To find an electron affinity of 2.272 eV, within 0.100 eV, among 8 sheets that contain oxygen, I ran PBEsol+D3(BJ) calculations in GPAW for one candidate after another. Structural relaxation was carried out separately, with PBE+D3(BJ), prior to these calculations.

Earlier calculations provide the band gap for every candidate, as shown in the following table.

| candidate | form | band gap (eV) |
|---|---|---|
| SnO | 3 layers | 0.41 |
| Bi2BrClO2 | 2 layers | 2.21 |
| SbPO4 | 2 layers | 3.95 |
| BiClO | 3 layers | 2.52 |
| LiIO4 | 4 layers | 1.92 |
| Li4I2O | 2 layers | 4.47 |
| Sb2Te2O | single layer | 0.93 |
| TeO2 | single layer | 2.48 |

The choice of the next candidate is guided by earlier results for sheets that contain oxygen, in which a larger band gap mostly coincided with a smaller electron affinity.

For the first candidate, LiIO4, the electron affinity comes out as 6.485 eV. The value is too high. Moving to a larger band gap, the next candidate was Li4I2O, with 4.47 eV, and it gave 1.538 eV. A linear estimate from the last two results points to a band gap near 4.09 eV. The closest remaining candidate is SbPO4, at 3.95 eV, which gives 2.261 eV. This crystal is therefore the one that was sought.